**Which of the crystals that contain platinum reaches a wanted elastic constant C11**

Here I try to find, out of 12 crystals that contain platinum, one whose elastic constant C11 is 197 GPa within 9 GPa. Each candidate is calculated separately with SevenNet-0 in SevenNet.

For each candidate, the volume per atom is available from earlier calculations:

| candidate | volume per atom (Å³) |
|---|---|
| CaPt3PbO8 (R3m) | 14.2 |
| CoNiPt (P4/nmm) | 12.6 |
| NiPtGe3 (P3m1) | 16.4 |
| K2PtC2 (P-3m1) | 24.6 |
| Al6CoPt3 (P3m1) | 15.7 |
| MnCo9PdPt (P3m1) | 11.7 |
| GdPtBi (P4_2/mmc) | 26.7 |
| Al2CuPtRu2 (P4/mmm) | 13.8 |
| Co6PdPt (P4/mmm) | 12.1 |
| FeNiPt (P3m1) | 12.8 |
| Co3Cu4Pt (P3m1) | 12.2 |
| Al6CuPt2 (I4/mmm) | 17.0 |

In earlier results for crystals that contain platinum, the elastic constant C11 mostly falls as the volume per atom rises, so a larger volume per atom points to a lower elastic constant C11. I picked candidates on that basis. Al6CuPt2 comes first, and its elastic constant C11 is 146 GPa. Since the value is below the target, I choose CaPt3PbO8, whose volume per atom is smaller at 14.2 Å³. Its result is 187 GPa. From a straight line through the last two points, the target should lie at a volume per atom of about 13.5 Å³. Among the remaining crystals, Al2CuPtRu2 at 13.8 Å³ is closest. It gives 193 GPa. The search ends with Al2CuPtRu2, which gives 193 GPa, after three runs.